We searched for the biaxial strain in the (0001) plane that brought the in-plane stress of VMoSe2S2 (P3m1) to -3.72 GPa, within 0.70 GPa, using PBE+D3(BJ) calculations performed with GPAW. The grid of settings comprised -3, -1.5, +1.5 and +3 % only.

At +1.5 %, the initial calculation yielded 3.24 GPa.

The value obtained so far was too high. Since more stretching needs more tensile stress, the next run used -1.5 %, which gave -3.55 GPa.

The value was within the tolerance, and the search was complete after two runs.